Target: an ionisation energy of 5.9 eV, within 0.1 eV, for one of 14 films that contain aluminium. Calculations are done one at a time with PBEsol in VASP 6.6.1. Relaxation of the structures was done separately, with PBE, before the runs listed here.

Earlier calculations give the band gap of each candidate:

```
candidate	crystal structure	film	band gap (eV)
AlCuS2(110)	I-42d	5.7 Å	1.11
InAlSb2(11-20)	P3m1	4.5 Å	1.46
Al3B2P5(100)	Imm2	7.2 Å	0.91
AlN(11-20)	wurtzite	9.4 Å	2.90
AlGa2In3As3P3(10-10)	P31m	18.5 Å	0.64
AlIn4As5(010)	Cm	8.6 Å	0.93
AlPO4(001)	P2_1	4.5 Å	5.49
Al5SbAs3P(010)	Imm2	4.1 Å	1.34
Al2In3P5(11-20)	R3m	4.1 Å	1.97
Al4N3F3(100)	C2	16.4 Å	1.57
AlBPN(11-20)	P3m1	11.1 Å	1.46
AlAgO2(11-20)	R-3m	8.7 Å	1.36
Al4C3(11-20)	R-3m	8.4 Å	0.95
AlBiO3(11-20)	R3c	10.8 Å	2.34
```

For films that contain aluminium, earlier results link a larger band gap with a higher ionisation energy in most cases. Candidates are picked with this in mind. Run 1 is Al2In3P5(11-20). Result: 5.7 eV. The result is below target. Next comes AlBiO3(11-20), whose band gap is larger at 2.34 eV, and it gives 5.8 eV. Match found. The search ends with this crystal.